A series of PBE calculations with SIESTA 5.4.2 was used to identify the biaxial strain in the (001) plane at which the maximum zone-centre phonon frequency without LO shift of Al2Mo (P4/mmm) comes to 375 cm⁻¹, within 2 cm⁻¹. Calculations are available only at the following settings: -1.5, -0.75, 0, +0.75 and +1.5 %.

We began at 0 %, which yields 368 cm⁻¹. The result is too low. Because one run does not reveal the trend, a further calculation at +0.75 % was carried out, giving 358 cm⁻¹. From a linear estimate based on the last two runs, the target should be reached near -0.52 %. The run at -0.75 %, the nearest available setting, gives 376 cm⁻¹. The target is thus met at -0.75 %, where the calculation gives 376 cm⁻¹.

The calculations described above are listed in the following table in the order in which they were performed.

```
strain (%),"max. phonon at Γ, no LO shift (cm⁻¹)"
0,368
0.75,358
-0.75,376
```